# Matching a target substitution energy within a set of germanium-doped crystals that contain oxygen

Among 12 germanium-doped crystals that contain oxygen, we look for a substitution energy of 6.1 eV. A deviation of up to 0.3 eV is accepted. Candidates are calculated one by one with r2SCAN, using the unnamed plane-wave code. Each candidate's change in volume per atom has been calculated before. The values are listed below.

```
candidate	crystal structure	defect	change in volume (%)
ScAlGa2O6	R3	Ge-doped, cell of 40 atoms	2.198
AlGa3O6	R3	Ge-doped, cell of 40 atoms	1.231
InBiO3	R3c	Ge-doped, cell of 40 atoms	-0.226
Ag3SeNO3	R3c	Ge-doped, cell of 32 atoms	-2.904
Sr2NbAlO6	Fm-3m	Ge-doped, cell of 40 atoms	0.476
MoBi6O12	R-3	Ge-doped, cell of 57 atoms	-0.298
Zn2GaNO2	Cmc2_1	Ge-doped, cell of 36 atoms	0.765
Sr3SiO	Pnma	Ge-doped, cell of 40 atoms	0.050
Pb3O4	Pbam	Ge-doped, cell of 28 atoms	-0.109
LaAlO3	Imma	Ge-doped, cell of 40 atoms	0.360
MgO	rock salt	Ge-doped, cell of 54 atoms	1.905
Ba2In2O5	Ima2	Ge-doped, cell of 36 atoms	-2.519
```

We use a trend from earlier results. In germanium-doped crystals that contain oxygen, the substitution energy is mostly higher when the change in volume per atom is larger. For Ge-doped AlGa3O6, the first candidate, the substitution energy is 3.4 eV. Below the target. Next candidate: Ge-doped ScAlGa2O6, with a larger change in volume per atom of 2.198 %. Result: 6.4 eV. This crystal meets the target of 6.1 eV. The search ends after two runs.